The aim is to find, among 12 crystals that contain calcium, a crystal whose effective electron mass is within 0.02 mₑ of 0.56 mₑ. Each candidate is calculated in turn with HSE06 in the unnamed code.

The table lists the band gap of each candidate from previous calculations.

| candidate | band gap (eV) |
|---|---|
| CaO (rock salt) | 5.3 |
| CaHfN2 (I4_1/amd) | 1.1 |
| CaCu2S2 (P-3m1) | 2.4 |
| CaGeO3 (cubic perovskite) | 2.8 |
| CaMgGaAgSe4 (I-4) | 2.4 |
| BaSrCa2Nb2O9 (P-3m1) | 4.6 |
| CaPbO3 (R-3) | 2.9 |
| SrCaGe2O6 (Pmma) | 2.4 |
| Ca2GaAgTe4 (I-42m) | 2.1 |
| Ba2SrCaNb2O9 (P-3m1) | 4.5 |
| Sr3CaO4 (Pm-3m) | 4.9 |
| Ba2Na4SrCaBi4 (C2/m) | 0.5 |

Since earlier results for crystals that contain calcium show that a larger band gap mostly goes with a larger effective electron mass, the choice follows this trend.

We start with Sr3CaO4, whose effective electron mass comes out as 0.52 mₑ. This is too low, so a crystal with a larger band gap follows: CaO (5.3 eV), which gives 0.55 mₑ. The search therefore ends here, with this crystal as the one sought.